The question was what biaxial strain in the (001) plane brings the mean nearest-neighbour distance of TiB (Pnma) to 2.0851 Å, give or take 0.0010 Å. I searched for the answer with PET-OMat-S in UPET. The settings available to me are -0.5, 0, +0.5 and +1 %, and nothing in between.

At 0 %, the first result was 2.0777 Å. The last result was too low, and since stretching a crystal usually moves its atoms apart, +0.5 % was the sensible next setting. That run gave 2.0858 Å.

Close enough to the target, so I stopped here. From an interpolation between the runs, I'd put the point of exactly 2.0851 Å at roughly +0.457 %.